This search looked for a crystal among 12 crystals that contain arsenic with a shear modulus of 35 GPa, within 1 GPa. The shear modulus was computed one candidate at a time, with PET-OMat-S in UPET 0.3.1. The following table gives the volume per atom of the candidates, which had been calculated earlier.

```
candidate     structure  volume per atom (Å³)
AlIn2As2N          Imm2                  21.9
Al6Sb4AsP            Pm                  27.3
Al4CdAs4S           R3m                  24.0
Al4GaAs5           Imm2                  23.6
AlInAs2            P3m1                  26.5
Ga7As2P3N2         Imm2                  18.7
AlGaIn2SbAs3       Pmm2                  28.0
Al2GaAsP2          Imm2                  21.7
NaMgAs           P4/nmm                  23.4
AlGaIn2AsP3        Pmm2                  24.2
Al4SbAs2N            Pm                  20.8
SrCa2AsBr3       P4/mmm                  32.2
```

Earlier results for crystals that contain arsenic showed that those with a larger volume per atom mostly had a lower shear modulus, and this was used to guide the choice of candidates.

First, Al6Sb4AsP was calculated, giving a shear modulus of 31 GPa.

Since the result was below the target, I moved to a smaller volume per atom and took AlInAs2 (26.5 Å³). This gave 31 GPa.

The value was too low. The next candidate therefore had a smaller volume per atom: AlGaIn2AsP3, with 24.2 Å³, which gave 36 GPa.

Since this was close enough to 35 GPa, this crystal was the one looked for and the search ended after three runs.